The search seeks, among 12 crystals of space group C2/m that contain iridium, one with a transverse speed of sound of 3.15 km/s to within 0.04 km/s, calculating each candidate in turn with PET-OMat-S in UPET 0.3.1.

The mean atomic mass of each candidate is already known:

| candidate | mean atomic mass (u) |
|---|---|
| Co2IrRu | 102.8 |
| Al5Co2Ir3 | 82.9 |
| Mn2CoIr | 90.3 |
| Li2IrO3 | 42.3 |
| TaIr5 | 190.3 |
| PdIr4 | 175.1 |
| Al4Cu5Ir | 61.8 |
| Co4Ir | 85.6 |
| Co2PtIr | 126.3 |
| CoNi2IrSi8 | 49.4 |
| Al3Rh2Ir | 79.8 |
| Ir3RuSi8 | 75.2 |

For crystals of space group C2/m that contain iridium, earlier results indicate that the transverse speed of sound mostly rises with the mean atomic mass: a higher mean atomic mass usually means a higher transverse speed of sound. This informs the selection.

Starting with Al5Co2Ir3, the result is 2.94 km/s.

Too low, so the search turns to a higher mean atomic mass, choosing Co2IrRu (102.8 u), which gives 3.27 km/s.

The last two results, joined by a straight line, point to a mean atomic mass near 95.6 u. Among those left, Mn2CoIr at 90.3 u is closest, and it gives 3.12 km/s.

This crystal is therefore the one sought, and the search ends.